Among 13 crystals of three elements, the workflow seeks one with a shear modulus within 5 GPa of 38 GPa, calculating the shear modulus with PET-OMAD-S in UPET for one candidate at a time. The table lists the volume per atom for each candidate, taken from earlier calculations.

```
candidate          volume per atom (Å³)
LuY2B6 (R-3m)                    11.480
Ga4AsP3 (P-43m)                  20.724
Ge3PbO8 (Immm)                   10.584
VWSi4 (C2/m)                     12.957
Nb2PbO6 (P-31m)                  14.272
In4AsP3 (Cm)                     26.084
HfAl3B8 (P6/mmm)                  8.838
RbZn4As3 (P4/mmm)                21.734
In2B3N5 (Imm2)                    8.894
TiMo2N3 (P2/m)                    9.693
Na4HF3 (Pm-3m)                   12.752
Cu3SbTe4 (I-42m)                 27.358
TaAsP (P2/m)                     16.632
```

For crystals of three elements, the shear modulus is mostly lower where the volume per atom is larger, according to earlier results. The next candidate is chosen on this basis. HfAl3B8 comes first and gives 117 GPa. Since the value is too high, the next candidate is RbZn4As3, whose volume per atom is larger (21.734 Å³). Result: 18 GPa. A straight line through the last two results puts the target at a volume per atom of about 19.129 Å³. Of the remaining candidates, Ga4AsP3 comes nearest (20.724 Å³) and gives 42 GPa. With this crystal the target 38 GPa is met, and the search ends after three runs.